Finding the pressure that gives AgPN2 (I-42d) a chosen maximum zone-centre phonon frequency without LO shift

At which pressure does the maximum zone-centre phonon frequency without LO shift of AgPN2 (I-42d) reach 1114.6 cm⁻¹, within 4.0 cm⁻¹? We answer this with PBEsol calculations in the unnamed plane-wave code. The setting must come from the list 0, 4, 8, 12 and 16 GPa, as these are the only values at which a run is possible.

We begin at 4 GPa and obtain 1079.9 cm⁻¹.

The result lies below the target. Since a single run does not show the direction, we try 0 GPa next and obtain 1060.1 cm⁻¹.

A linear estimate from the last two runs places the target near 11.0 GPa. We run at 12 GPa, the closest available setting, and obtain 1115.7 cm⁻¹.

The value falls within the tolerance, which concludes the search.